Calculations with LDA in Quantum ESPRESSO 7.5 are used to find the strain along [100] under uniaxial stress at which the Fermi velocity of Ti2SiGe (Pmmm) matches 3.96 ×10⁵ m/s, with a tolerance of 0.01 ×10⁵ m/s. The crystal structures used in these calculations had previously been relaxed with PBEsol. Runs were possible at -0.8, 0, +0.8 and +1.6 % only, and the discussion below is confined to these settings.

A first run is made at 0 %, yielding 3.81 ×10⁵ m/s. The value lies below the target. To establish the direction of the dependence, the calculation is repeated at +0.8 %, where the result is 3.88 ×10⁵ m/s. Drawing a straight line through the two most recent results, the target would be met at approximately +1.71 %. The calculation is therefore made at +1.6 %, the nearest available setting, and gives 3.96 ×10⁵ m/s. The deviation from the target is within the tolerance. The search is accordingly complete after three runs.